## Volume per atom of Si4Ge (R3m) as a function of strain along [0001] under uniaxial stress

For Si4Ge (R3m), the strain along [0001] under uniaxial stress is varied until the volume per atom lies within 0.02 Å³ of 20.65 Å³. The volume per atom at each setting is calculated with Tersoff in LAMMPS. Runs are available only at -2, -1, 0, +1 and +2 %.

Run 1 at 0 %: 20.52 Å³. The result so far is too low. Since stretching a crystal usually gives it more volume, the next run uses +2 %, which gives 20.77 Å³. The last two results, joined by a straight line, point to about +1.0 %. We run the nearest available setting, +1 %, and obtain 20.64 Å³. This meets the target of 20.65 Å³ within the allowed deviation. No further runs are needed.